The search covers 12 crystals of space group P-62m. For each candidate, the unnamed code calculates the effective electron mass with r2SCAN. The target is 0.412 mₑ, with a tolerance of 0.070 mₑ.

Earlier calculations provide the starting data. The table lists the band gap for each candidate.

| candidate | band gap (eV) |
|---|---|
| Cd6SeS5 | 1.109 |
| Rb5AgTe3 | 1.413 |
| Sr2H3NO6 | 3.369 |
| Rb5CuSe3 | 0.644 |
| ThCs2F6 | 7.020 |
| BaSr5O6 | 3.346 |
| Li5AgTe3 | 0.614 |
| Ca2PH3O6 | 2.064 |
| Mg6SeS5 | 3.870 |
| Mg6Se5S | 3.242 |
| Ca2H3NO6 | 3.373 |
| Ca6SeS5 | 2.945 |

Earlier results for crystals of space group P-62m show that those with a larger band gap mostly have a larger effective electron mass. This guides the choice of candidates. The first candidate is ThCs2F6. Its effective electron mass comes out as 1.228 mₑ. The target is lower than this result. The next choice is Mg6SeS5, whose band gap is smaller, at 3.870 eV. It gives 0.419 mₑ. The target of 0.412 mₑ is met by this crystal. The search stops after two runs.